**Tuning the in-plane stress of Sr3Fe2O5 (Immm) by biaxial strain in the (001) plane**

For Sr3Fe2O5 (Immm), the biaxial strain in the (001) plane is sought at which the in-plane stress equals −2.0 GPa within 0.3 GPa. All runs use PBEsol in the unnamed plane-wave code. Of all possible settings, only -1, -0.5, +0.5 and +1 % are covered by calculations.

A first calculation at −0.5 % returns −1.2 GPa. The value so far is too high. Since more stretching needs more tensile stress, the next setting is −1 %, on the side this points to. It gives −2.5 GPa. Settings −1 % and −0.5 % sit next to each other, and their results enclose −2.0 GPa without either falling within the tolerance. Closest is −1 %, giving −2.5 GPa. A linear estimate puts the target at about −0.81 %.